Goal: find, among 13 crystals that contain zinc, one with a shear modulus of 47 GPa (±1 GPa). Each candidate is calculated in turn with PET-MAD-S 1.6 in UPET 0.3.1. Here are the candidates with their volume per atom, taken from earlier calculations:

```
candidate     structure  volume per atom (Å³)
Zn6TeSe3S2           Pm                22.552
MgZn2SeS2          P3m1                21.663
Mg5Zn3Se4S4          Cm                23.153
Zn2AlCuS4         I-42m                18.998
Zn3Te2Se           P3m1                26.566
ZnSnSeS          P4/mmm                21.729
Cs4ZnCl6          Im-3m                41.878
HfZn3Ga3           R-3m                17.819
Zn2Pb2SbAsP2         P1                26.561
Mg2Zn3Se2S3         R3m                22.098
CsZnBi           P4/nmm                35.853
Zn2Cd2HgSe5        P3m1                26.534
K2ZnCdP2          P-6m2                26.013
```

Going by past results for crystals that contain zinc, those with a larger volume per atom mostly show a lower shear modulus, and the candidate is chosen accordingly.

1. I started with Zn2AlCuS4. Its shear modulus comes out as 33 GPa.
2. Fell short. Next, HfZn3Ga3, whose volume per atom is smaller at 17.819 Å³, gives 47 GPa.

So this one matches 47 GPa, and the search ends here.